Identification of a crystal with a prescribed net spin moment per atom among crystals of space group Imm2

The task is to identify which of 11 crystals of space group Imm2 has a net spin moment per atom of 0.232 μB within 0.030 μB. Candidates are calculated one after another with r2SCAN, using VASP 6.6.1. The crystal structures were relaxed beforehand with PBEsol.

The density of states near the Fermi level of each candidate, known from earlier calculations, is listed in the following table.

```
candidate,DOS within 0.2 eV of the Fermi level (states/eV per atom)
FeCoPt,0.84
Co2NiCu,0.84
SrCaRu2O6,0.28
Fe2CoCuB4,0.41
ZrVN2,0.22
CoNiPt,0.75
CrHg2Ge2,0.29
CrCd2Ge2,0.29
ZrRuSnPbO6,0.23
CoNiCu,0.94
TaCo2Ru2Mo,0.97
```

Among crystals of space group Imm2, earlier results indicate that the net spin moment per atom is mostly larger where the density of states near the Fermi level is higher. This trend was used in selecting candidates. Starting with CrHg2Ge2, a value of 0.793 μB is obtained. This result is too high, so a crystal with a lower density of states near the Fermi level is taken next: ZrVN2, with a density of states near the Fermi level of 0.22 states/eV per atom. It gives 0.248 μB. As this value lies within the tolerance of the target, the search among the crystals was concluded with this candidate.